What share of Ti replaced by Sn puts the formation energy of TiSiO4 (P2) at -2.1018 eV/atom? Within 0.0400 eV/atom is good enough. We try settings one by one with PBEsol in the unnamed code. We can't pick any setting we like. We can run at 0, 33.3, 66.7 and 100 %, and only there.

First run: 33.3 %. Result: -2.6457 eV/atom. The value is too low. To see which way it moves, we need a second run. At 0 % it's -2.9262 eV/atom. Put a straight line through those two points. The target sits at roughly 98 %. We run 100 %, the nearest setting, and get -2.0810 eV/atom. This one is within the tolerance. So we are finished. It took three runs.